### Matching a chosen change in volume per atom among gold-doped crystals: a worked exercise

Exercise: search 12 gold-doped crystals for a change in volume per atom of 0.40 %. The tolerance is 0.10 %. We calculate one candidate at a time with PET-OMAD-S in UPET.

Earlier calculations give the distance to the site's neighbours of each candidate. The table below lists these values.

| candidate | crystal structure | defect | mean distance to neighbours (Å) |
|---|---|---|---|
| Pt3Ru2 | R-3m | Au-doped, cell of 35 atoms | 2.7847 |
| Mg | fcc | Au-doped, cell of 27 atoms | 3.0592 |
| ZrTi2PtSi4 | Pm | Au-doped, cell of 32 atoms | 2.6788 |
| Cu2HgSiTe4 | I-42m | Au-doped, cell of 40 atoms | 2.7164 |
| GeTe | R3m | Au-doped, −1.5% biaxial strain in the (0001) plane, cell of 32 atoms | 2.9247 |
| Y2CoAgSb2 | R3m | Au-doped, cell of 24 atoms | 2.8764 |
| SrZn13 | Fm-3c | Au-doped, cell of 28 atoms | 2.6581 |
| NiSi3P4 | I-42m | Au-doped, cell of 32 atoms | 2.3575 |
| ZnCu2SiTe4 | I-42m | Au-doped, cell of 32 atoms | 2.6943 |
| ZnPdP4 | Pc | Au-doped, cell of 24 atoms | 2.6088 |
| ZnCd3SeS3 | Ima2 | Au-doped, cell of 32 atoms | 2.4729 |
| Mg2HgTe2Se | I-4m2 | Au-doped, cell of 30 atoms | 2.6972 |

For gold-doped crystals, earlier results link the distance to the site's neighbours to the change in volume per atom. A larger distance to the site's neighbours mostly comes with a smaller change in volume per atom. The search follows this trend.

1. A first calculation for Au-doped ZnCd3SeS3 yields a change in volume per atom of 0.72 %.
2. That value is too high. A larger distance to the site's neighbours should help, so we try Au-doped ZnPdP4 (2.6088 Å). The result is 1.62 %.
3. For Au-doped ZnPdP4, the value went the wrong way. So the distance to the site's neighbours does not fully determine the outcome. The search goes on. We are above the target. We therefore move to a larger distance to the site's neighbours. The candidate Au-doped Pt3Ru2 has 2.7847 Å and gives 0.36 %.

That is close enough to 0.40 %. This crystal is our answer.